Finding the biaxial strain in the (001) plane at which B3AsN2 (I-4m2) reaches a chosen volume per atom

The task in this exercise is to find the biaxial strain in the (001) plane that brings the volume per atom of B3AsN2 (I-4m2) to 8.229 Å³, to within 0.020 Å³, using PBEsol as implemented in VASP. Calculations are available only at the following settings: -1.6, -0.8, 0, +0.8 and +1.6 %.

Starting at 0 %, the calculation yields 8.118 Å³. The value so far is too low. Because stretching a crystal usually gives it more volume, the next setting should lie on the side this indicates, so we try +0.8 %. It gives 8.215 Å³. We have reached the target of 8.229 Å³ within the tolerance, so we stop.